# Screening crystals of three elements by band gap

The aim is to find, among 12 crystals of three elements, a crystal whose band gap is 2.486 eV within 0.100 eV. We use WC in GPAW 26.7.0 and calculate one candidate at a time. For each candidate the formation energy is already known from earlier calculations:

```json
[
  {"candidate": "CdSnSe2", "structure": "P-4m2", "formation energy (eV/atom)": -0.29},
  {"candidate": "GaAlAs2", "structure": "P4/mmm", "formation energy (eV/atom)": -0.15},
  {"candidate": "Ga3SbAs2", "structure": "P3m1", "formation energy (eV/atom)": -0.22},
  {"candidate": "Ga3As2P", "structure": "P3m1", "formation energy (eV/atom)": -0.33},
  {"candidate": "InAuSn2", "structure": "P-6m2", "formation energy (eV/atom)": -0.08},
  {"candidate": "LuTaO4", "structure": "I-4m2", "formation energy (eV/atom)": -3.21},
  {"candidate": "MgAs2P2", "structure": "P2_1/c", "formation energy (eV/atom)": -0.23},
  {"candidate": "LuScO3", "structure": "P3m1", "formation energy (eV/atom)": -3.52},
  {"candidate": "K2PtSi2", "structure": "P-3m1", "formation energy (eV/atom)": 0.06},
  {"candidate": "HfSi5N8", "structure": "F-43m", "formation energy (eV/atom)": -1.01},
  {"candidate": "BaTeO3", "structure": "P2_1/m", "formation energy (eV/atom)": -2.00},
  {"candidate": "LiZnN", "structure": "half-Heusler", "formation energy (eV/atom)": -0.31}
]
```

In earlier results for crystals of three elements, a higher formation energy usually came with a smaller band gap. The search makes use of this.

The first candidate is CdSnSe2, and its band gap comes out as 0.192 eV. That falls short. A crystal with a lower formation energy is next, namely LuTaO4 at -3.21 eV/atom, giving 2.544 eV. This is the crystal we were after, which ends the search after two runs.